To answer at which share of Te replaced by S the mean nearest-neighbour distance of WMoTe4 (P-6m2) reaches 2.668 Å within 0.020 Å, runs with rVV10 in the unnamed code are carried out. Within this work, runs are possible at 0, 25, 50, 75 and 100 % and at no other settings.

A first run is made at 100 % and gives 2.438 Å. Because the opening run already used the outermost setting and came out too low, the search could move in one direction only. The next run used 75 %, with the result 2.499 Å. Drawing a straight line through the last two results puts the target at about 6 %, so the next run is at 0 %, the nearest setting available. It gives 2.767 Å. From a straight line through the last two points, about 28 % should reach the target. Running at the nearest setting, 25 %, gives 2.664 Å. With this value inside the tolerance, the search is complete after four runs.

The table below lists all runs described above, in the order in which they were carried out.

```json
[
  {"share replaced (%)": 100, "mean nearest-neighbour distance (Å)": 2.438},
  {"share replaced (%)": 75, "mean nearest-neighbour distance (Å)": 2.499},
  {"share replaced (%)": 0, "mean nearest-neighbour distance (Å)": 2.767},
  {"share replaced (%)": 25, "mean nearest-neighbour distance (Å)": 2.664}
]
```